## The minimum direct gap of Si4GeSnN8 (Pm) as a function of biaxial strain in the (001) plane

Using GFN1-xTB in tblite, we looked for the biaxial strain in the (001) plane at which the minimum direct gap of Si4GeSnN8 (Pm) comes to 1.80 eV, allowing a deviation of 0.01 eV. Calculations are available only at -3, -2, -1 and 0 %, so the answer is limited to these settings.

The first run, at −1 %, gives 1.93 eV. As the result is too high and the direction is not yet known, a second run at −2 % followed, giving 1.88 eV. A straight line through the last two runs reaches the target at about −3.6 %. The nearest available setting is −3 %, which gives 1.80 eV. The result falls within the tolerance, so no further runs are needed. In total the search took three runs.